We want to find the biaxial strain in its plane at which CaSn3O4 (single layer) has a minimum direct gap of 2.375 eV, to within 0.006 eV, using PBEsol+D3(BJ) in SIESTA. Because runs can only be done at 0, +1, +2 and +3 %, the question has to be settled at one of these settings.

The first run, at 0 %, gives 2.299 eV. The first run used the setting at the very end of the range, and its result came out too low. That leaves only the settings on one side of it, so the next run used +1 %, which gave 2.335 eV.

A linear estimate based on the last two runs suggests about +2.1 %, so the next run is at +2 %, which comes out at 2.373 eV. With that, the result sits within the tolerance of the target, and the search closes after three runs.